This section describes how I searched for the pressure at which the minimum optical phonon frequency of CsO (Immm) equals 71.4 cm⁻¹ within 0.8 cm⁻¹, with calculations at the PBE level in GPAW 26.7.0. Only 0, 1, 2 and 4 GPa can be used as settings.

At 0 GPa, the first calculation yields 62.4 cm⁻¹. The value from the first run, taken at an end of the range, was too low. The settings left to try all lie on the same side of it. Of these, 2 GPa is next, with a result of 71.0 cm⁻¹. This falls within the tolerance, which ends the search after two runs.